The transverse strain of Ti2SO (Imm2) should reach 0.25 %, within 0.06 %. The strain along [100] under uniaxial stress needed for this is found from PBEsol calculations in VASP 6.6.1. Calculations are available only at the following settings: -2, -1, +1 and +2 %.

At +1 %, the first run yields −0.29 %.

Because a crystal that is stretched in one direction usually shrinks across it and the value so far is too low, −2 % is the setting to try next. It gives 0.57 %.

Drawing a straight line through the last two results puts the target near −0.9 %. At −1 %, the nearest setting, the value is 0.29 %.

This is within the tolerance, which ends the search after three runs.